### Search among crystals that contain scandium for a target Young's modulus

Which of 13 crystals that contain scandium has a Young's modulus of 78.69 GPa, within 2.00 GPa? The Young's modulus is calculated with PBE+D3(BJ) in VASP 6.6.1, one candidate at a time.

Each candidate's mean nearest-neighbour distance, known from earlier calculations, is given in the following table.

\begin{tabular}{lrr}
\hline
candidate & structure & mean nearest-neighbour distance (Å) \\
\hline
ScInO3 & P3m1 & 2.0651 \\
Sc2Zn2S5 & P-3m1 & 2.4940 \\
ScI3 & P-31m & 2.8760 \\
Sc2Se3 & R-3m & 2.6414 \\
LuScBr2O2 & P4mm & 2.4306 \\
Sc2Te2Se & R3m & 2.7729 \\
ScAsTe2Se & R3m & 2.7774 \\
ScSbSe3 & R3m & 2.7144 \\
Sc2Te2ICl & P3m1 & 2.8022 \\
ScAgBr4 & P2/m & 2.6808 \\
Sc2TeSe2 & R3m & 2.7274 \\
LuScI2O2 & P4mm & 2.5087 \\
LaScTe3 & P3m1 & 2.8902 \\
\hline
\end{tabular}

Earlier results for crystals that contain scandium show that those with a larger mean nearest-neighbour distance mostly have a lower Young's modulus, and this guides the choice.

For the first candidate, Sc2TeSe2, the result is 61.04 GPa.

LuScI2O2 follows, as its mean nearest-neighbour distance of 2.5087 Å is smaller and the last result was too low. The result is 62.73 GPa.

Since the result is too low, LuScBr2O2 is chosen for its smaller mean nearest-neighbour distance (2.4306 Å). It gives 54.48 GPa.

With LuScBr2O2, the result moved away from the target, against expectation from mean nearest-neighbour distance. Other factors play a part, and the search goes on. ScInO3 follows, as its mean nearest-neighbour distance of 2.0651 Å is smaller and the last result was too low. The result is 79.23 GPa.

This is within the tolerance of the target, so this crystal is the one sought.